**Uniaxial stress of GeSb2Te3Se (R3m) as a function of strain along [0001] under uniaxial stress**

The aim is to find the strain along [0001] under uniaxial stress at which the uniaxial stress of GeSb2Te3Se (R3m) equals 0.6 GPa to within 0.1 GPa. Calculations were performed with PET-MAD-S 1.6 in UPET 0.3.1. The computed settings are restricted to -2.4, -1.2, +1.2 and +2.4 %.

At +1.2 %, the first calculation yields 0.3 GPa.

The value obtained so far is too low, and more stretching needs more tensile stress. The search therefore moved to +2.4 %, where the result is 0.6 GPa. The result agrees with the target of 0.6 GPa within the tolerance, so no further runs were made.